Among 8 crystals that contain lead, one is sought whose bulk modulus is 146 GPa, within 4 GPa. Each candidate is calculated in turn, using AM05 in VASP 6.6.1.

For each candidate, the volume per atom is already known from earlier calculations. The following table gives these values.

\begin{tabular}{lrr}
\hline
candidate & structure & volume per atom (Å³) \\
\hline
CsPbI3 & cubic perovskite & 50.72 \\
SrPbO3 & cubic perovskite & 15.52 \\
FeRu2Pb & Heusler & 15.03 \\
PbS & rock salt & 25.96 \\
Mg2Pb & antifluorite & 27.09 \\
GePb & zinc blende & 32.23 \\
Cd2PbSe2S & P-3m1 & 23.46 \\
Sr2TiPbO6 & P4/mmm & 13.71 \\
\hline
\end{tabular}

The choice is guided by earlier results. For crystals that contain lead, those with a larger volume per atom mostly show a lower bulk modulus.

1. The search begins with GePb, which gives 40 GPa.
2. This is too low. So the next candidate should have a smaller volume per atom. It is Sr2TiPbO6, with a volume per atom of 13.71 Å³. It gives 148 GPa.

This crystal fits. Two runs were made in all.